The question is which of 11 crystals of space group C2/m has a Debye temperature of 559.34 K, to within 10.00 K. The Debye temperature is calculated for one candidate at a time with SevenNet at the SevenNet-0 level. The candidates, together with their mean atomic mass, already known, are set out below.

| candidate | mean atomic mass (u) |
|---|---|
| YAl2InN4 | 39.21 |
| Bi4AsIO4 | 110.17 |
| Zr2Hf3N5 | 78.80 |
| BaSrO4 | 48.16 |
| MgTiO3 | 24.03 |
| YInN2 | 57.94 |
| LiInO | 45.92 |
| Hf2Ta3C5 | 95.99 |
| Mg5HgO6 | 34.84 |
| Ta2SO4 | 65.42 |
| Y3ScGa2N6 | 44.60 |

Among crystals of space group C2/m, a higher mean atomic mass has generally gone together with a lower Debye temperature in earlier results. The search makes use of this.

1. We begin with LiInO, which gives 230.61 K.
2. The next candidate, MgTiO3, has a lower mean atomic mass, namely 24.03 u, since the last result was too low. Its value is 559.39 K.

The target of 559.34 K is matched to within the tolerance, and the search among the crystals stops here.